Screening crystals that contain hafnium for a chosen band gap

Let us find, among 8 crystals that contain hafnium, one whose band gap is 2.07 eV within 0.10 eV. We calculate the candidates one by one with PBE in SIESTA 5.4.2. The structures used here were relaxed beforehand with PBEsol.

To guide the choice, we use the mean atomic mass, which is known for all candidates:

\begin{tabular}{lrr}
\hline
candidate & structure & mean atomic mass (u) \\
\hline
HfSnPb2O6 & I4/m & 81 \\
ZrHf2O6 & P-3m1 & 60 \\
ZrHfO4 & Cmmm & 56 \\
HfTi & Cm & 113 \\
Zr3HfO8 & Amm2 & 48 \\
HfMoCN & P3m1 & 75 \\
Zr2HfWC4 & Cm & 74 \\
HfWCN & P3m1 & 97 \\
\hline
\end{tabular}

For crystals that contain hafnium, earlier results show the mean atomic mass and the band gap mostly moving in opposite directions, so a higher mean atomic mass suggests a smaller band gap. That guides our choice. Starting with HfWCN, we get 0.00 eV. Being below the target, the result points to a lower mean atomic mass. For Zr2HfWC4 (mean atomic mass 74 u), the calculation gave 0.00 eV. This is too low, so a crystal with a lower mean atomic mass is chosen next: Zr3HfO8, with a mean atomic mass of 48 u. It gives 4.06 eV. The last two results define a straight line that meets the target at a mean atomic mass of around 61 u. The nearest remaining crystal is ZrHf2O6 (60 u), which gives 3.54 eV. The search ends without finding a suitable crystal. By our rule and the values computed so far, the mean atomic mass should lie between 60 u and 74 u, yet none of the remaining candidates falls there. The closest result was for ZrHf2O6, which gave 3.54 eV.